The pressure at which the linear thermal expansion coefficient at 300 K of LiGa2Ir (Heusler) reaches 11.18 ×10⁻⁶/K, within 0.20 ×10⁻⁶/K, was sought by calculations at the PET-OMAD-S level with UPET 0.3.1. No runs can be carried out except at 0, 3, 6, 9 and 12 GPa.

The search was started at 0 GPa. The result was 13.86 ×10⁻⁶/K. A value above the target was obtained in the first run, which used a setting at one end of the range. The search is therefore continued on the one remaining side, with 6 GPa. The result is 11.29 ×10⁻⁶/K. The target of 11.18 ×10⁻⁶/K is thus met within the tolerance, and the search is ended after two runs.